The question is which of 11 crystals of three elements reaches a band gap of 2.19 eV, within 0.10 eV. Candidates are calculated one after another using PBE+U in VASP.

Mean nearest-neighbour distance of each candidate, from earlier calculations:

| candidate | mean nearest-neighbour distance (Å) |
|---|---|
| CdGeP2 (I-42d) | 2.4237 |
| PbTiO3 (Amm2) | 2.0562 |
| CoAgO2 (R-3m) | 1.9776 |
| HgZnTe2 (P3m1) | 2.7463 |
| LaPd2As2 (P4/mmm) | 2.7231 |
| Si2GeO6 (C222) | 1.6399 |
| K2LiSb (Cmcm) | 3.1456 |
| CdZnS2 (P-4m2) | 2.4093 |
| BeCdF4 (Cmmm) | 1.8290 |
| Zn2TeS (R3m) | 2.4274 |
| SnPbO3 (cubic perovskite) | 2.2340 |

Earlier results for crystals of three elements show that those with a larger mean nearest-neighbour distance mostly have a smaller band gap. This guides the choice. The search begins with LaPd2As2, whose band gap is 0.00 eV. That is below the target, so the next candidate should have a smaller mean nearest-neighbour distance: PbTiO3, whose mean nearest-neighbour distance is 2.0562 Å. It gives 2.23 eV. Close enough to 2.19 eV, so this crystal is the one looked for.